Candidates: 10 films that contain cadmium. The ionisation energy of each is calculated in turn with PBE in the unnamed code until one reaches 5.939 eV within 0.040 eV. Known band gaps of the candidates, from earlier calculations, are as follows.

```
candidate	crystal structure	film	band gap (eV)
Cd3Hg2SeS4(11-20)	R3m	4.2 Å	1.642
CdAs(001)	Pbca	8.2 Å	0.673
In4CdAs4S(11-20)	R3m	6.5 Å	0.747
Cd5Te4Se(010)	R3m	9.3 Å	1.335
Cd2HgTe2Se(010)	Imm2	6.9 Å	1.050
Cd2Hg3Te3Se2(010)	Cm	4.6 Å	1.458
CdSe(110)	–	9 Å, Se at the surface	1.349
MgZn3Cd2O6(10-10)	P31m	5.1 Å	1.424
ScInCdO4(11-20)	R3m	3.5 Å	1.879
Zn2Cd2Hg2Te3S3(010)	–	9 Å, S at the surface	0.640
```

For films that contain cadmium, earlier results show that those with a larger band gap mostly have a higher ionisation energy. The next candidate is chosen on this basis.

Cd2HgTe2Se(010) is calculated first. Its ionisation energy is 5.213 eV.

The result is below the target, so the next candidate has a larger band gap: ScInCdO4(11-20), at 1.879 eV. It gives 6.000 eV.

To bring the value down, a crystal with a smaller band gap is taken: Cd3Hg2SeS4(11-20), at 1.642 eV. Its result is 5.770 eV.

The band gap window set by the results and the search rule, 1.642 eV to 1.879 eV, contains no untried candidate, so the search ends without a match. The closest result was for ScInCdO4(11-20), which gave 6.000 eV.